A crystal with the wanted Young's modulus among crystals of space group Cmm2

Goal: among 9 crystals of space group Cmm2, find one with a Young's modulus of 121.9 GPa (tolerance 4.0 GPa). Each candidate is calculated separately in UPET 0.3.1 at the PET-MAD-S 1.6 level. Listed here: volume per atom for every candidate, taken from earlier calculations.

| candidate | volume per atom (Å³) |
|---|---|
| NaYCu5Ir5 | 15.612 |
| MgZn2CdSe2S2 | 23.302 |
| Li2Zn5Pt5 | 16.666 |
| ZrSiGe2O8 | 9.788 |
| ZnCd3Te2S2 | 28.352 |
| GaIn3Sb2P2 | 28.567 |
| YScAg2S4 | 20.605 |
| Si21GeSn2 | 22.549 |
| Al3GaSb2As2 | 26.029 |

Among crystals of space group Cmm2, a larger volume per atom mostly goes with a lower Young's modulus, according to earlier results. The choice follows this.

First candidate: Si21GeSn2, with a Young's modulus of 100.8 GPa. The result lies below the target. The next candidate therefore has a smaller volume per atom: YScAg2S4, at 20.605 Å³, which gives 91.4 GPa. The result for YScAg2S4 moved away from the target, against the rule of thumb. So the volume per atom is not all that counts. To bring the value up, Li2Zn5Pt5 is chosen (volume per atom 16.666 Å³, smaller). Result: 120.3 GPa. This crystal fits the target, and the search ends after three runs.